Of 10 crystals of three elements, we looked for one with a volume per atom of 27.03 Å³ to within 0.60 Å³, calculating the volume per atom with LDA in SIESTA 5.4.2 for one candidate at a time. The mean atomic mass was already known for each candidate and is listed below.

```json
[
  {"candidate": "In5Sb4P (R3m)", "mean atomic mass (u)": 109},
  {"candidate": "CoNiSi4 (P4/mmm)", "mean atomic mass (u)": 38},
  {"candidate": "InCuSn2 (P-6m2)", "mean atomic mass (u)": 104},
  {"candidate": "MoSnS4 (Cm)", "mean atomic mass (u)": 57},
  {"candidate": "AgAsSe2 (R-3m)", "mean atomic mass (u)": 85},
  {"candidate": "Pb2SeS (P-1)", "mean atomic mass (u)": 131},
  {"candidate": "NiCu5Sn2 (Amm2)", "mean atomic mass (u)": 77},
  {"candidate": "W2TeSe3 (P3m1)", "mean atomic mass (u)": 122},
  {"candidate": "LiZnN (P-43m)", "mean atomic mass (u)": 29},
  {"candidate": "ZnAgF3 (Pnma)", "mean atomic mass (u)": 46}
]
```

In earlier results for crystals of three elements, the volume per atom was mostly larger when the mean atomic mass was higher. The candidates were chosen with this in mind. For the first candidate, NiCu5Sn2, the volume per atom came out as 13.11 Å³. The result was below the target, so W2TeSe3 came next, at a higher mean atomic mass of 122 u. It gave 20.85 Å³. Too low: the next choice was Pb2SeS, whose mean atomic mass was higher at 131 u. The result was 26.75 Å³. This was the crystal being looked for, and the search ended there.